The aim of this series of runs is to find the biaxial strain in the (0001) plane at which the minimum direct gap of Cs2ZrZn3F12 (R-3m) reaches 4.35 eV, within 0.01 eV. Each run is an r2SCAN calculation in VASP 6.6.1. Calculations in this data set can be run only at 0, +1.2, +2.4 and +3.6 %, and no intermediate settings are available.

The first run, at +3.6 %, gives 4.41 eV. The search began at one end of the settings, where the result turned out too high. Only one direction was left open after that, and the following run, at +1.2 %, gave 4.35 eV. As this lies within the tolerance of the target, the search ended at this point.